### SiC (P6_3mc): finding the pressure that gives the wanted volume per atom

The task: find the pressure at which SiC (P6_3mc) has a volume per atom of 10.6 Å³, within 0.1 Å³. We use vdW-DF in SIESTA for each run. Only a fixed set of settings can be run: 0, 5, 10 and 15 GPa.

We start at 0 GPa. The result is 10.8 Å³. With the value too high, we look to what we know: pressure lowers the volume per atom. This points to 5 GPa, which gives 10.6 Å³. The search ends here, after two runs, since this result meets the target within the tolerance.